The question addressed is which of 14 crystals of four elements has a band gap of 3.407 eV, within 0.100 eV. The band gap is calculated one candidate at a time with LDA in CP2K 2026.2. Relaxation of the crystal structures was carried out earlier with r2SCAN. The table below lists the known mean atomic mass of each candidate.

| candidate | mean atomic mass (u) |
|---|---|
| Zn3GaInO6 (R3m) | 43 |
| AlGa3Sb3As (Amm2) | 85 |
| Ti6AlSiC4 (P-6m2) | 33 |
| LaCuSO (P4/nmm) | 63 |
| Ca3Ag3AsP2 (P3) | 65 |
| Mg4ScAlO7 (P6_3/mmc) | 22 |
| Zr3TiSi4Ge4 (C222) | 60 |
| CdBiS2Br (C2/m) | 93 |
| La2YTi3O9 (P4/mmm) | 44 |
| LaAl4Bi3O12 (Im-3m) | 53 |
| Rb2Al2As2O7 (Imm2) | 37 |
| MgCdS2O8 (Amm2) | 27 |
| Ga3In3As5P (Pmm2) | 80 |
| LaYAl2O6 (R32) | 38 |

In choosing candidates, use is made of earlier results for crystals of four elements, in which a smaller band gap was mostly found where the mean atomic mass was higher. A first calculation was made for La2YTi3O9, giving 0.000 eV. Since the result was too low, Mg4ScAlO7 was chosen next for its lower mean atomic mass of 22 u. A value of 3.347 eV was obtained. Since this crystal meets the target, it is taken as the result of the search, which required two runs.